Selection of a crystal by band gap from films that contain yttrium

This search runs through 13 films that contain yttrium one at a time, calculating the band gap with PBE in CP2K, until one gives 2.284 eV within 0.100 eV. Known values of the mean nearest-neighbour distance, from previous calculations, for all candidates:

```json
[
  {"candidate": "Y3AgAu(100)", "crystal structure": "–", "film": "8 Å, Ag at the surface", "mean nearest-neighbour distance (Å)": 2.958},
  {"candidate": "YScAs2(001)", "crystal structure": "–", "film": "12 Å, Sc at the surface", "mean nearest-neighbour distance (Å)": 2.783},
  {"candidate": "Y2Te2O(11-20)", "crystal structure": "P-6m2", "film": "4.0 Å", "mean nearest-neighbour distance (Å)": 2.607},
  {"candidate": "YTaO4(100)", "crystal structure": "I-4m2", "film": "6.0 Å", "mean nearest-neighbour distance (Å)": 1.971},
  {"candidate": "Y2C(11-20)", "crystal structure": "–", "film": "7 Å, Y at the surface", "mean nearest-neighbour distance (Å)": 2.292},
  {"candidate": "YScIn2N4(010)", "crystal structure": "–", "film": "9 Å, Y at the surface", "mean nearest-neighbour distance (Å)": 2.257},
  {"candidate": "YPbPSe(110)", "crystal structure": "P4/mmm", "film": "11.8 Å", "mean nearest-neighbour distance (Å)": 2.843},
  {"candidate": "YPbPS(110)", "crystal structure": "P4/mmm", "film": "5.8 Å", "mean nearest-neighbour distance (Å)": 2.753},
  {"candidate": "KYC4(010)", "crystal structure": "C2/m", "film": "5.8 Å", "mean nearest-neighbour distance (Å)": 1.744},
  {"candidate": "YCuO2(11-20)", "crystal structure": "R-3m", "film": "3.5 Å", "mean nearest-neighbour distance (Å)": 1.898},
  {"candidate": "YNbO4(010)", "crystal structure": "P2/c", "film": "10.8 Å", "mean nearest-neighbour distance (Å)": 1.947},
  {"candidate": "YAuPb(110)", "crystal structure": "half-Heusler", "film": "7.1 Å", "mean nearest-neighbour distance (Å)": 2.954},
  {"candidate": "YGe(110)", "crystal structure": "Cmcm", "film": "12.0 Å", "mean nearest-neighbour distance (Å)": 2.824}
]
```

The choice of the next candidate follows a trend from earlier results for films that contain yttrium: where the mean nearest-neighbour distance is larger, the band gap is mostly smaller.

1. The search starts with Y2C(11-20), which gives 0.000 eV.
2. Below target, so the next candidate is KYC4(010), with a smaller mean nearest-neighbour distance of 1.744 Å. It gives 2.289 eV.

The search ends with this crystal.